At which biaxial strain in the (11-20) plane does the density of SiGe (wurtzite) reach 3.800 g/cm³, within 0.010 g/cm³? Runs with PET-OMAD-S in UPET answer this. Only the settings -2.4, -1.2, 0, +1.2 and +2.4 % are available for calculation, and no values in between can be run.

First, 0 %: the run gives 3.945 g/cm³.

It is known that stretching a crystal usually lowers its density. Because the current value is too high, the next run used +2.4 % and obtained 3.804 g/cm³.

This is within the tolerance. The search is complete after two runs.